Setting biaxial strain in the (110) plane so that MgZnO2 (P-4m2) has the wanted mean nearest-neighbour distance

Question: at which biaxial strain in the (110) plane does the mean nearest-neighbour distance of MgZnO2 (P-4m2) reach 1.9905 Å, within 0.0005 Å? Answered with PET-OMat-S calculations in UPET 0.3.1. Runs are limited to -2.4, -1.6, -0.8 and 0 %.

The first run, at 0 %, gives 1.9941 Å. The last result is too high, and stretching a crystal usually moves its atoms apart. The next run therefore uses -1.6 % and gives 1.9874 Å. Drawing a straight line through the last two results gives about -0.86 %. -0.8 % is the nearest setting and yields 1.9908 Å. This is within the tolerance, so the search ends.